Searching crystals of space group P4/m for a given density of states near the Fermi level

Here the task is to find, among 8 crystals of space group P4/m, a crystal whose density of states near the Fermi level is 0.36 states/eV per atom, with a tolerance of 0.02 states/eV per atom. Each candidate is calculated separately with r2SCAN, running VASP.

I start from the mean nearest-neighbour distance of the candidates, which is known from earlier calculations:

\begin{tabular}{lr}
\hline
candidate & mean nearest-neighbour distance (Å) \\
\hline
Ni4CuSn5 & 2.69 \\
HfTi5Si4 & 2.53 \\
HfTi5Ga4 & 2.61 \\
LuYP4C4 & 1.92 \\
LuYAl4C4 & 2.08 \\
HfTi5Ge4 & 2.61 \\
Sr2NbWO6 & 2.16 \\
LuYB4C4 & 1.74 \\
\hline
\end{tabular}

Within crystals of space group P4/m, earlier results point to a trend: the mean nearest-neighbour distance and the density of states near the Fermi level mostly increase together. I choose the next candidate with this in mind.

To begin, I calculate HfTi5Ga4 and obtain a density of states near the Fermi level of 1.02 states/eV per atom. That is too high, so I turn to a crystal with a smaller mean nearest-neighbour distance: LuYB4C4, at 1.74 Å. It gives 0.17 states/eV per atom. From a linear estimate based on the last two results, the target should lie near a mean nearest-neighbour distance of 1.93 Å. The closest remaining candidate is LuYP4C4 (1.92 Å). It gives 0.40 states/eV per atom. After three runs, I have to stop the search here. From the results so far and the rule that guided it, the crystal I want should have a mean nearest-neighbour distance between 1.74 Å and 1.92 Å, but none of the candidates I have not yet tried falls in that range. The closest I came was LuYP4C4, with 0.40 states/eV per atom.